Finding the pressure for a target volume per atom in HfSnO4 (Cmmm)

The goal is the pressure at which HfSnO4 (Cmmm) has a volume per atom of 12.51 Å³, to within 0.02 Å³. Runs use PBE in CP2K. Settings available for runs: 0, 2.5, 5 and 7.5 GPa. Intermediate values are not covered.

We start at 0 GPa and obtain 12.67 Å³.

The current result is too high, and pressure lowers the volume per atom. The search therefore moves to 5 GPa and obtains 12.34 Å³.

From a linear estimate the target lies at about 2.4 GPa. Running at the nearest setting, 2.5 GPa, yields 12.50 Å³.

With this result inside the tolerance, the search is complete.

All runs from this page are collected below in the order they were carried out.

```
pressure (GPa)  volume per atom (Å³)
0                              12.67
5                              12.34
2.5                            12.50
```